Which of the crystals that contain thallium has the band gap we want

Which of these 11 crystals that contain thallium has a band gap of 2.215 eV, within 0.060 eV? We find out by running optB88-vdW in CP2K 2026.2 on one candidate at a time.

From earlier calculations we already have the volume per atom of each candidate, and we put them in a table.

| candidate | volume per atom (Å³) |
|---|---|
| TlAuSe2 (I-4m2) | 26.8 |
| Zn3TlAs2P (P-6m2) | 22.9 |
| LaTlSe2 (R-3m) | 32.7 |
| Sc3TlB (Pm-3m) | 20.4 |
| GaTlTeS (Fmmm) | 28.0 |
| TlBr (rock salt) | 38.1 |
| Tl3AsSeS2 (Cm) | 28.7 |
| LuTlSe2 (R-3m) | 28.4 |
| AlTlSeS (R3m) | 23.0 |
| InTlS2 (I4/mcm) | 26.5 |
| InTlSe2 (I4/mcm) | 29.3 |

If we look at earlier results for crystals that contain thallium, a larger volume per atom mostly comes with a larger band gap. We choose the next candidate with that in mind. The first candidate is TlAuSe2, which gives 0.000 eV. Since we're below the target, we try TlBr, with its larger volume per atom of 38.1 Å³. It gives 2.187 eV. Here we find it: this is the crystal we are after.